**The maximum zone-centre phonon frequency without LO shift of AlPt (P2_13) as a function of pressure**

At what pressure is the maximum zone-centre phonon frequency without LO shift of AlPt (P2_13) equal to 361.30 cm⁻¹, within 1.00 cm⁻¹? We settle this with PBEsol calculations in VASP. Keep in mind that the runs are limited to 0, 2.5, 5 and 7.5 GPa.

The first run, at 0 GPa, gives 345.67 cm⁻¹.

We started at the edge of the range and landed too low. From here the search can only go one way, so we try 2.5 GPa. This gives 353.84 cm⁻¹.

The last two runs, joined by a straight line, point to roughly 4.8 GPa. We take 5 GPa, the nearest option, which gives 361.98 cm⁻¹.

That meets the target, so we stop after three runs.